The change in volume per atom of CaPd2 (cubic Laves) is to reach -1.607 %, within 0.200 %, by a suitable choice of pressure. Calculations with PBE in SIESTA find it. The search is restricted to 1.5, 3, 4.5 and 6 GPa, since no other settings can be run.

We begin at 4.5 GPa and obtain -4.195 %.

Too low. A single run does not tell the direction, so we try 6 GPa as well and get -5.315 %.

By a straight line through the last two runs, the target lies at about 1.0 GPa. Running 1.5 GPa, the closest available, yields -1.472 %.

This is within the tolerance, and the search stops here, after three runs.